This search goes through 12 crystals that contain lead one at a time, calculating the minimum direct gap with WC in ABINIT, until one reaches 1.90 eV within 0.07 eV. The geometries used here come from an earlier relaxation with PBEsol. The candidates with their known mean atomic mass:

```
candidate                   mean atomic mass (u)
HfSnPb2O6 (P4/mmm)                          80.8
LiPbBr3 (cubic perovskite)                  90.8
Sr2TiPbO6 (I4/m)                            52.6
PbTe (rock salt)                           167.4
HfTiPb2O6 (P4/mmm)                          73.7
ZnPbBi2O6 (R3)                              78.7
ZrTiPb2O6 (R3m)                             64.9
ZrTiPb2O6 (Pmm2)                            64.9
Sr2TiPbO6 (P4/mmm)                          52.6
PbTiO3 (P4mm)                               60.6
HfPbSO2 (P4/mmm)                            89.9
Pb2TeSe (R-3m)                             155.2
```

The choice is guided by earlier results for crystals that contain lead: in these, a higher mean atomic mass usually comes with a smaller minimum direct gap.

First up is ZrTiPb2O6 (Pmm2): its minimum direct gap comes out at 2.33 eV. Above the target, hence a higher mean atomic mass: HfPbSO2, with 89.9 u, gives 1.41 eV. From the last two runs, a linear estimate points to a mean atomic mass of about 76.6 u. ZnPbBi2O6, with 78.7 u, is closest among the rest and yields 1.91 eV. This is the crystal sought, so the search ends here.